# Which of the films with (111) faces has the wanted maximum atomic spin moment?

Question: which of these 11 films with (111) faces reaches a maximum atomic spin moment of 0.64 μB, within 0.09 μB? We answer it with PBEsol in SIESTA, one candidate per run.

Earlier calculations give the density of states near the Fermi level of each candidate. The table lists them.

```
candidate	crystal structure	film	DOS within 0.2 eV of the Fermi level (states/eV per atom)
Ni(111)	fcc	8.0 Å	1.8
Co2Pd3(111)	–	11 Å, Co at the surface	1.2
V2Ni3Si4(111)	–	9 Å, V at the surface	0.7
Ti2Co3Pt3(111)	–	8 Å, Pt at the surface	0.9
Ni6CuAg(111)	–	8 Å, Ag at the surface	1.4
LaMgTi2(111)	–	9 Å, Ti at the surface	1.3
Ni3Cu(111)	–	8 Å, Cu at the surface	1.4
GaFe3(111)	Cu3Au type	6.2 Å	1.1
MnPt3(111)	Cu3Au type	20.1 Å	0.8
Fe3Ni(111)	Cu3Au type	8.0 Å	1.1
Co(111)	fcc	10.0 Å	1.1
```

This rule holds for films with (111) faces in earlier results: if the density of states near the Fermi level is higher, the maximum atomic spin moment is mostly smaller. It guides the search.

1. The search begins with Fe3Ni(111), which gives 2.73 μB.
2. The result is too high, so we go to a higher density of states near the Fermi level. The next candidate is Ni(111) (density of states near the Fermi level 1.8 states/eV per atom). We get 0.67 μB.

This matches the target of 0.64 μB. The search ends here.